The question here is at which pressure the change in volume per atom of Al2GaB3N6 (Amm2) reaches −7.901 %, to within 0.300 %. We answer it with PET-OMAD-S+D3(BJ) calculations in UPET. The calculations can only be run at the following settings: 1, 2, 3 and 4 GPa.

A first run at 2 GPa returns −4.846 %. This is too high, and a single run does not tell us which way to go. So we make a second run, at 4 GPa, which gives −8.603 %. At 2 GPa we were on one side of the target and at 4 GPa on the other. The next run, at 3 GPa, sits between the two and gives −7.075 %. We were not able to reach the target within the tolerance. It lies between the results for 3 GPa and 4 GPa, two neighbouring settings, and no setting exists between them. The best we can report is 4 GPa, with −8.603 %. A linear estimate places the target of −7.901 % at about 3.5 GPa.

For reference, all of these runs are collected in the following table, in the order they were carried out.

| pressure (GPa) | change in volume (%) |
|---|---|
| 2 | −4.846 |
| 4 | −8.603 |
| 3 | −7.075 |